**Dependence of the Fermi velocity of Fe2CoPd (P4/mmm) on biaxial strain in the (001) plane**

This section determines the biaxial strain in the (001) plane at which the Fermi velocity of Fe2CoPd (P4/mmm) reaches 3.29 ×10⁵ m/s, within 0.02 ×10⁵ m/s, using PBEsol calculations in FLEUR. Before these calculations, the structures had been relaxed using PBE. Runs can be carried out at -4.5, -3, -1.5 and 0 %, and at no other setting.

A first calculation at -3 % yields 3.09 ×10⁵ m/s. The result lies below the target. Since one run alone does not indicate the direction, a second run follows at 0 %, giving 3.41 ×10⁵ m/s.

A linear estimate from the last two results places the target near -1.1 %. The closest setting available, -1.5 %, yields 3.29 ×10⁵ m/s. This value lies within the tolerance of the target, so the search stops here.